At which biaxial strain in the (0001) plane does the density of GaAlN2 (R-3m) reach 6.09 g/cm³, within 0.02 g/cm³? We answer this with PET-MAD-S 1.6 calculations in UPET. The available runs cover -2, -1, 0, +1 and +2 %, and no other settings.

Our first run is at +1 %. The result is 5.80 g/cm³. So far the value is too low. Since stretching a crystal usually lowers its density, the next run uses 0 %, which gives 5.90 g/cm³.

A linear estimate based on the last two runs points to about -1.9 %. We take the nearest available setting, -2 %, which gives 6.10 g/cm³. This is within the tolerance, so the search ends here.